The task is to find the strain along [001] under uniaxial stress at which the volume per atom of TaMo3N4 (P2/m) reaches 10.224 Å³, within 0.007 Å³. Calculations with r2SCAN in VASP answer this. Calculations are available only at 0, +0.75, +1.5 and +2.25 %.

Run 1 is at +1.5 % and gives 10.284 Å³. A result that is too high calls for a change of setting. The change is chosen because stretching a crystal usually gives it more volume. 0 % is taken next. It yields 10.210 Å³. The target lies between the results at 0 % and +1.5 %. The next run is at +0.75 %, between the two. It gives 10.247 Å³. The target is 10.224 Å³. It lies between the results of 0 % and +0.75 %, which are next to each other. Neither is close enough. The best available setting is 0 %, giving 10.210 Å³. Interpolating between the two gives about +0.28 %.

All runs are collected in the following table. They appear in the order in which they were carried out.

```
strain (%)  volume per atom (Å³)
1.5                       10.284
0                         10.210
0.75                      10.247
```